The strain normal to the plane of Si3SnC4 (P-43m) should come to 0.30 %, within 0.03 %. The question is which biaxial strain in the (111) plane achieves this. Runs with PBEsol in CP2K 2026.2 are used to find out. Only -1, -0.5, +0.5 and +1 % can be used. Other settings are not available for runs.

First run: at +0.5 %, the value is −0.14 %. The value so far is too low. It is known that a crystal that is stretched in a plane usually gets thinner across it. The next setting is therefore −1 %. It gives 0.29 %. This lies within the tolerance. The search took two runs.